Finding a crystal with a chosen density among crystals of space group R-3m

Which of 13 crystals of space group R-3m has a density of 4.743 g/cm³, within 0.200 g/cm³? We calculate the density for one candidate at a time. Each run uses r2SCAN in the unnamed plane-wave code.

The mean atomic mass is already known for each candidate. The table lists it.

| candidate | mean atomic mass (u) |
|---|---|
| Ba2SeO | 92.4 |
| Ca2SeO | 43.8 |
| SnSb2 | 120.7 |
| K2CaC2O6 | 21.7 |
| SrRe | 136.9 |
| Sr2SeO | 67.6 |
| BiTe | 168.3 |
| KAgCl2 | 54.5 |
| Ca2AsI | 70.5 |
| RbAgBr2 | 88.3 |
| TiCo | 53.4 |
| MgO | 20.2 |
| Y2AsN | 66.7 |

For crystals of space group R-3m, earlier results link two properties. A higher mean atomic mass mostly comes with a higher density. We pick candidates with this in mind.

1. We begin with Ba2SeO, which gives 5.471 g/cm³.
2. The last result is too high. We therefore try Ca2AsI, whose mean atomic mass of 70.5 u is lower. This gives 3.764 g/cm³.
3. The last two results give a linear estimate. The target should lie at a mean atomic mass of about 83.1 u. Among those left, RbAgBr2 is closest at 88.3 u. It yields 4.690 g/cm³.

This crystal meets the tolerance. The search ends after three runs.